# The formation energy of crystals that contain titanium and the search for a prescribed value

It is asked which of 13 crystals that contain titanium has a formation energy of −0.491 eV/atom, within 0.080 eV/atom. The formation energy is calculated with PBEsol in Quantum ESPRESSO for one candidate at a time. The volume per atom of each candidate is known from earlier calculations and is listed in the table below.

```
candidate            volume per atom (Å³)
TiAlWSn3 (Cc)                        20.1
TiVPb2O6 (P4/mmm)                    11.7
LaTiAlPbO6 (F-43m)                   11.4
Ti3AsO2 (P-3m1)                      11.6
ZrTi2VSi2Ge2 (Pmmm)                  15.2
TiRu6W (P4/mmm)                      13.9
Ti3NbSi8 (Pmm2)                      14.1
Ti3NbN4 (R-3m)                        9.6
TiMo3 (Cmmm)                         15.3
ZrTi2VSi4 (Pmm2)                     15.0
Zr2Ti2NbN5 (C2/m)                    10.6
ZrHf2Ti2N5 (Imm2)                    10.7
Ti4Al2CO (P-3m1)                     13.2
```

The selection makes use of the observation, from earlier results for crystals that contain titanium, that a larger volume per atom is mostly accompanied by a higher formation energy.

As the first candidate, LaTiAlPbO6 is taken. Its formation energy comes out as −2.883 eV/atom. The value is too low. The next candidate is therefore TiAlWSn3, whose volume per atom is larger, at 20.1 Å³, and for which −0.057 eV/atom is obtained. Since the value exceeds the target, a candidate with a smaller volume per atom is chosen, namely TiMo3 (15.3 Å³). The calculation yields −0.071 eV/atom. This result is too high, so a crystal with a smaller volume per atom is taken next: Ti3NbSi8, with a volume per atom of 14.1 Å³. It gives −0.633 eV/atom. This result is too low, so a crystal with a larger volume per atom is taken next: ZrTi2VSi4, with a volume per atom of 15.0 Å³. It gives −0.530 eV/atom. The target of −0.491 eV/atom is met within the tolerance, and the search among the crystals ends here.